**Tuning In4As3P (P-43m) to a wanted mean nearest-neighbour distance by varying the share of As replaced by Sb**

At what share of As replaced by Sb does In4As3P (P-43m) reach a mean nearest-neighbour distance of 2.69 Å, to within 0.01 Å? Calculations with PBE in GPAW can settle this. The settings available are 0, 33.3, 66.7 and 100 %. No other values can be run.

A first calculation at 33.3 % comes out at 2.66 Å. This falls short of the target. To find out which way to move, the next run is at 66.7 %, and it comes out at 2.69 Å. That is within the tolerance, so the search stops here.